The aim is to find the biaxial strain in the (001) plane giving YPtSb (half-Heusler) an in-plane stress of -2.0 GPa, accurate to 0.3 GPa. Each run is a PBE calculation in VASP. The runs are restricted to -2, -1, +1 and +2 %. No other settings can be used.

At -2 %, the first value obtained is -3.6 GPa. The value so far is too low. Since more stretching needs more tensile stress, the next run moves to -1 %, which gives -1.8 GPa. The result lies within the tolerance, which ends the search after two runs.